For SiO2 (P3_121), the task is to tune the biaxial strain in the (0001) plane until the in-plane stress is 0.959 GPa, within 0.200 GPa. Each setting is calculated with PBE in CP2K. We can run the calculation at -2.4, -1.2, +1.2 and +2.4 %, but not at settings between these values.

A first run at -2.4 % yields -2.285 GPa. Our current value was too low. Physics helps here: more stretching needs more tensile stress. That fixes the side of the next setting, -1.2 %, and the run there gave -1.087 GPa. Taking a straight line through the last two runs, we expect the target near +0.8 %. The run at +1.2 %, the nearest setting available, gives 0.960 GPa. That meets the target of 0.959 GPa within the tolerance, which ends the search after three runs.